Using PBEsol+D3(BJ) in GPAW 26.7.0, I vary the biaxial strain in the (111) plane until the mean nearest-neighbour distance of InP (zinc blende) is 2.5226 Å to within 0.0008 Å. I can only run the calculations at -0.75, 0, +0.75 and +1.5 %.

Starting at 0 %, I get 2.5198 Å. The current value is too low, and stretching a crystal usually moves its atoms apart. That points me to +1.5 %, which came out at 2.5250 Å. By a straight line through the last two results, the target lies at about +0.81 %. I ran the nearest setting, +0.75 %, and got 2.5226 Å. Close enough to 2.5226 Å. Search done.